The minimum direct gap of ZnSiN2 (Pna2_1) as the shear strain between [100] and [010] is varied

We sought the shear strain between [100] and [010] at which the minimum direct gap of ZnSiN2 (Pna2_1) reaches 3.535 eV, within 0.007 eV. The minimum direct gap was calculated with PBEsol in VASP 6.6.1. Only 0, +1.8, +3.6 and +5.4 % are available as settings for the runs.

We started at 0 %. This gives 3.610 eV. Since the first run used an extreme setting and came out too high, the search could only continue in one direction. +1.8 % was next and gave 3.588 eV. A straight line through the last two runs points to about +6.1 %. The run at +5.4 %, the nearest setting, gives 3.471 eV. From a straight line through the last two results, the target lies at about +3.4 %. At +3.6 %, the closest setting, the value is 3.538 eV. This meets the target within the tolerance. The search required four runs.